## Finding a crystal with a target electron affinity among single layers

The aim is to find, among 10 single layers, a crystal whose electron affinity is 4.30 eV to within 0.05 eV. The electron affinity was computed with PBE in GPAW 26.7.0, one candidate at a time. Before these calculations, the structures were relaxed with a different method, PBEsol. The table below gives the band gap for each candidate, as obtained in earlier calculations.

| candidate | band gap (eV) |
|---|---|
| BePO3 | 3.2 |
| Li3Ga2FeS6 | 0.3 |
| CrBr2Cl | 1.7 |
| Bi6Te6SeS2 | 0.9 |
| SbAsTe2S | 0.5 |
| MgCdCl4 | 4.4 |
| NaBiCl4 | 2.8 |
| YSbS3 | 1.9 |
| GeBr2 | 2.3 |
| InS | 2.0 |

Among single layers, a larger band gap mostly goes with a smaller electron affinity, according to earlier results. This guides which candidate to try next.

For the first candidate, Li3Ga2FeS6, the calculation yields an electron affinity of 6.01 eV. This is above the target, so we turned to BePO3, whose band gap of 3.2 eV is larger. Its result is 3.37 eV. A straight line through the last two results puts the target at a band gap of about 2.2 eV. Of the candidates left, GeBr2 comes nearest (2.3 eV), and it gives 3.79 eV. A linear estimate from the last two results places the target near a band gap of 1.2 eV. The closest remaining candidate is Bi6Te6SeS2, at 0.9 eV, which gives 4.46 eV. Too high a value calls for a larger band gap. The next candidate is YSbS3, at 1.9 eV, and it gives 4.29 eV. That matches the target of 4.30 eV, so this is the crystal sought, found after five runs.